## Finding the biaxial strain in the (0001) plane that gives RuMo (WC type) the wanted density of states near the Fermi level

At which biaxial strain in the (0001) plane does the density of states near the Fermi level of RuMo (WC type) reach 0.97 states/eV per atom, within 0.01 states/eV per atom? We answer this with PBEsol calculations in the unnamed code. We can run the calculations only at -1.2, 0, +1.2 and +2.4 %.

We start at 0 % and get 0.89 states/eV per atom.

The value is too low. With only one run we cannot tell the direction, so a second run at +2.4 % follows and gives 1.08 states/eV per atom.

From the last two runs, a linear estimate gives about +1.0 %. The nearest setting we can use is +1.2 %, and it gives 0.97 states/eV per atom.

That is within the tolerance, so no further runs are needed.